This section describes a search among 9 crystals of space group Pm-3m for an elastic constant C11 of 449.02 GPa, with a tolerance of 10.00 GPa. Calculations are performed with GFN1-xTB in tblite, one candidate at a time. Below, each candidate is listed with its volume per atom from earlier calculations.

```
candidate  volume per atom (Å³)
TiGa3N4                   9.959
V4C3N                     8.652
ScGa3N4                   9.774
TiIn3N4                  12.016
ZrV3C4                    9.616
V4CN3                     8.431
HfV3C4                    9.597
Cu4Br3Cl                 19.091
Ti4CN3                    9.373
```

For crystals of space group Pm-3m, it is known from earlier results that a larger volume per atom is mostly accompanied by a lower elastic constant C11. This trend is used to select the next candidate. The search starts with ZrV3C4, which gives 492.57 GPa. This result is above the target, so a crystal with a larger volume per atom is taken next: TiGa3N4, whose volume per atom is 9.959 Å³. It gives 225.32 GPa. This result is below the target, so a crystal with a smaller volume per atom is taken next: ScGa3N4, whose volume per atom is 9.774 Å³. It gives 245.36 GPa. The search was ended at this stage. According to the guiding rule and the values computed so far, a volume per atom between 9.616 Å³ and 9.774 Å³ would be required. None of the untried candidates has a volume per atom in that range. The closest value, 492.57 GPa, was obtained for ZrV3C4.